The question here is which biaxial strain in the (100) plane gives Nb3Ga3N8 (Pm) a density of 4.99 g/cm³, within 0.01 g/cm³, and we settled it with PBE calculations in Quantum ESPRESSO. The available runs are restricted to -2, -1, 0, +1 and +2 %, and intermediate settings were not computed.

We started at 0 %, which gives 4.96 g/cm³. So far the result is too low. Because stretching a crystal usually lowers its density, the search continued with −1 % and obtained 5.01 g/cm³. Between the neighbouring settings −1 % and 0 % the result crosses the target of 4.99 g/cm³, but neither lies within the tolerance, so no available setting fits. Of the two, −1 % comes closest with 5.01 g/cm³, and a linear estimate puts the target at about −0.6 %.